### InSe (C2/m) and biaxial strain in the (010) plane: a step-by-step search for a wanted band gap

Here we search for the biaxial strain in the (010) plane that brings the band gap of InSe (C2/m) to 0.964 eV, to within 0.007 eV. Each trial is a calculation with HSE06@PBE in GPAW 26.7.0. It is important to know that the atomic positions and cell shapes came from an earlier relaxation with PBE+D3(BJ). Only 0, +0.75, +1.5 and +2.25 % are available as settings for the runs, and any answer must be chosen from among them.

We begin with a first run at 0 %, which gives 1.054 eV. Since the first run sat at the edge of the available settings and its value was too high, all remaining candidates lie on one side. Of these, +0.75 % comes next, and it gives 1.008 eV. The last two runs define a straight line that crosses the target at around +1.47 %. At +1.5 %, the closest setting to that, the result is 0.966 eV. This is close enough to 0.964 eV to count as a match, so no further runs are needed. In total we made three runs.